Which of the crystals that contain aluminium has the wanted effective electron mass

Calculations with WC in Quantum ESPRESSO are used to search 11 crystals that contain aluminium. The target is an effective electron mass of 0.460 mₑ, with a tolerance of 0.020 mₑ. One candidate is calculated at a time. Each structure had first been relaxed with a different method, PBEsol. For each candidate, the band gap has already been calculated. We collect these values here.

| candidate | band gap (eV) |
|---|---|
| InAlSb2 (R3m) | 0.335 |
| ScAlIn2N4 (Pm) | 1.180 |
| Y3AlO6 (R3) | 4.583 |
| Al3Ga2InAs3P3 (P1) | 0.995 |
| AlInAs2 (R3m) | 0.437 |
| AlGa2As2P (I-4m2) | 1.214 |
| LaYAl2O6 (R32) | 4.558 |
| Al5GaN6 (P3m1) | 3.361 |
| Sc5Al2N7 (C2/m) | 0.300 |
| AlGa2InO6 (R3) | 2.588 |
| Al5Sb3As2 (I-4m2) | 0.697 |

We draw on earlier results for crystals that contain aluminium. In these, a larger band gap usually comes with a larger effective electron mass. The search is guided accordingly.

We begin with Al3Ga2InAs3P3. The result is 0.103 mₑ.

This is too low. The next candidate should have a larger band gap. We take Al5GaN6, with a band gap of 3.361 eV. It gives 0.288 mₑ.

The value is too low. A larger band gap is called for, so LaYAl2O6 comes next (4.558 eV). The result is 1.282 mₑ.

This search closes without a result after three runs. Its guiding rule and the values found so far point to a band gap above 3.361 eV and below 4.558 eV. No candidate left untried lies in that window. The best approach was 0.288 mₑ, for Al5GaN6.